# Selecting from crystals that contain chlorine by effective electron mass

Among 15 crystals that contain chlorine, the aim is to find a crystal with an effective electron mass of 0.26 mₑ, within 0.04 mₑ. Each candidate is calculated in turn, using PBE in PySCF. A prior relaxation with PBEsol provided the crystal structures on which these calculations are based.

The following table gives the band gap of the candidates, taken from calculations made earlier.

| candidate | structure | band gap (eV) |
|---|---|---|
| La2Br5Cl | Pm | 3.70 |
| CsRbPtCl6 | F-43m | 1.90 |
| La2BrCl5 | Pm | 4.26 |
| CsAg2ICl2 | P2_1/m | 2.30 |
| CsPbBrCl2 | P4/mmm | 1.44 |
| CaCl2 | Pnnm | 5.40 |
| CsAg2BrCl2 | P2_1/m | 2.06 |
| CsPbIBrCl | Pmmm | 1.32 |
| Cs2Pb2Br3Cl3 | R-3m | 1.57 |
| Cs2SnPbCl6 | P4/mmm | 1.11 |
| Tl3Br2Cl | P-6m2 | 1.84 |
| LaYCl6 | P-6 | 4.25 |
| CsGeBrCl2 | P4/mmm | 0.36 |
| Cs2Pb2BrCl5 | Cmmm | 1.85 |
| Cs2Ag4IBrCl4 | Pm | 2.20 |

Among crystals that contain chlorine, earlier results show that those with a larger band gap mostly have a larger effective electron mass. This guides the choice of the next candidate.

1. The search starts with Cs2Ag4IBrCl4, and the calculation gives 0.46 mₑ.
2. With the last result too high, Cs2Pb2Br3Cl3 is chosen next for its smaller band gap of 1.57 eV. Its calculation gives 0.21 mₑ.
3. A straight line through the last two results puts the target at a band gap of about 1.70 eV. Of the remaining candidates, Tl3Br2Cl comes closest with 1.84 eV, and it gives 0.25 mₑ.

Since the result lies within the tolerance around the target of 0.26 mₑ, this crystal is the one sought, and the search is complete.